# Picking one crystal from crystals that contain indium by its minimum optical phonon frequency

Using PBE in VASP, candidates from 13 crystals that contain indium are calculated in turn to find a minimum optical phonon frequency of 34.4 cm⁻¹, within 2.0 cm⁻¹.

Known volume per atom of the candidates, taken from earlier calculations:

```
candidate           volume per atom (Å³)
Al2GaIn2As5 (R3m)                   25.9
AlGaIn2P4 (Pmm2)                    23.5
Y3In2N5 (R-3m)                      14.0
In3AsPN (Cm)                        23.4
AlInSbAs (P3m1)                     29.9
InCuAuSn (P3m1)                     21.2
GaInBi2O6 (P-6m2)                   14.9
K2InTl (F-43m)                      34.6
In5Sb4As (I-4m2)                    35.1
InH2F (P4/mmm)                      15.7
Al3Ga2InAs6 (P31m)                  24.5
Mg2InTl (F-43m)                     25.7
LiZr2InNi (Cmmm)                    18.5
```

The choice follows earlier results for crystals that contain indium: those with a larger volume per atom mostly have a lower minimum optical phonon frequency.

First candidate: GaInBi2O6, with a minimum optical phonon frequency of 43.8 cm⁻¹. The value lies above the target. A larger volume per atom is called for, and LiZr2InNi, at 18.5 Å³, gives 82.1 cm⁻¹. Contrary to the rule of thumb, LiZr2InNi moved away from the target, so the volume per atom is not all that matters. The search continues. Since the value is too high, In5Sb4As is tried next for its larger volume per atom of 35.1 Å³. It gives 35.2 cm⁻¹. Close enough to 34.4 cm⁻¹, so this crystal is the one looked for.